Calculations with GLLB-SC in GPAW are used to find a suitable thickness of a film with (010) faces for ZnCdHgTe3 (Imm2). The target is a band gap of 1.977 eV. The tolerance is 0.050 eV. The structures used here come from a prior relaxation with PBE. Runs are possible only at the following settings: 4.6, 6.9, 9.2 and 11.4 Å.

A first calculation is made at 4.6 Å. It returns 2.539 eV. An extreme setting was used first. Its result is too high. This leaves the settings on one side only. The workflow selects 6.9 Å from them and obtains 2.004 eV. This value lies within the tolerance. The search is complete after two runs.